At which biaxial strain in the (0001) plane does the minimum direct gap of Al6P5N (P31m) come to 2.525 eV, within 0.010 eV? We determine this with HSE06@PBE in GPAW. We use crystal structures that were relaxed beforehand with PBEsol. The available settings are -1.2, 0, +1.2 and +2.4 %, and no others.

We start at 0 % and obtain 2.471 eV.

The value is too low. With only one run we cannot tell the direction, so we try -1.2 % as well and obtain 2.529 eV.

This value, 2.529 eV at -1.2 %, falls within the tolerance, so two runs suffice to reach 2.525 eV.